The biaxial strain in the (010) plane at which AlGaIn2N4 (Pm) attains a chosen minimum direct gap

We ask at which biaxial strain in the (010) plane the minimum direct gap of AlGaIn2N4 (Pm) reaches 0.61 eV, within 0.03 eV, and answer this with PBE calculations in VASP 6.6.1. Runs are available at 0, +1, +2 and +3 % and at no other settings.

Our first calculation was done at 0 %. It yields 0.80 eV. Because the first run was already at a limit of the range and came out too high, the remaining choices all fall on one side. +1 % was next in line and produced 0.67 eV. We are closer now but not there yet, so we went on to +2 % and found 0.53 eV. None of the settings gives a result within the tolerance. The target, 0.61 eV, falls between the results for +1 % and +2 %, which sit next to each other in the list. Of these, +1 % comes closer, with 0.67 eV, while a straight-line estimate between the two gives about +1.4 %.

The runs are gathered below, in the same order in which they were performed.

```
strain (%)  minimum direct gap (eV)
0                              0.80
1                              0.67
2                              0.53
```